The task is to pick, from 11 crystals that contain oxygen, a crystal with a Young's modulus of 133 GPa within 7 GPa. We calculate the Young's modulus with MACE-MPA-0 in MACE 0.3.16, one candidate at a time.

For each candidate the formation energy is already known from earlier calculations. These values are collected below.

```
candidate	formation energy (eV/atom)
Zr2HfTiSi4O16 (C2)	-3.13
Zr3Hf3O2 (P1)	-1.44
ZnCdGe4O10 (Amm2)	-1.61
Na3InO2 (Pmmm)	-1.04
Mg6Si2SO (C2/m)	-0.68
TiNbSiGeO8 (I-4m2)	-2.54
Na2Al3AgO6 (C2/c)	-2.40
InPbO2 (P4/mmm)	-1.00
Al3InO6 (R3)	-2.75
BaSrCu2O4 (P-1)	-1.80
LaY5Nb2O14 (C2/m)	-3.45
```

For crystals that contain oxygen, a higher formation energy mostly goes with a lower Young's modulus, as earlier results show. We use this to choose among the candidates.

1. For Al3InO6, the first candidate, the result is 277 GPa.
2. This is too high, so we turn to a crystal with a higher formation energy: Na3InO2, with -1.04 eV/atom. It gives 59 GPa.
3. Following a straight line through the previous two results leads to a formation energy of about -1.62 eV/atom, so the next candidate is ZnCdGe4O10, at -1.61 eV/atom. It gives 136 GPa.

This is the crystal that was sought, so the search ends here.